**Which of the films with (111) faces that contain aluminium has the required work function**

The task is to find which of 8 films with (111) faces that contain aluminium has a work function of 4.02 eV, within 0.03 eV. The work function is computed with r2SCAN in the unnamed plane-wave code, one candidate at a time. The table below lists the mean nearest-neighbour distance of each candidate, taken from earlier calculations.

```
candidate    crystal structure                     film  mean nearest-neighbour distance (Å)
Ti2Al3(111)                  –  12 Å, Ti at the surface                                2.780
Al(111)                    fcc                    7.0 Å                                2.817
LiAl3(111)          Cu3Au type                   11.6 Å                                2.806
Al2Ag3(111)                  –  12 Å, Al at the surface                                2.833
Al3In2(111)                  –  12 Å, In at the surface                                2.834
CeAl3(111)          Cu3Au type                    5.0 Å                                2.860
Al3Sb2(111)                  –  12 Å, Sb at the surface                                2.851
Al2Au(111)        antifluorite                    6.9 Å                                2.562
```

In earlier results for films with (111) faces that contain aluminium, candidates with a larger mean nearest-neighbour distance mostly showed a smaller work function. That trend guides the selection here.

The calculation for Al3In2(111), our first candidate, returns 3.72 eV. Since the value is too low, the next choice is LiAl3(111), whose mean nearest-neighbour distance of 2.806 Å is smaller. It yields 4.00 eV. That result is within the tolerance, so this crystal is the one sought.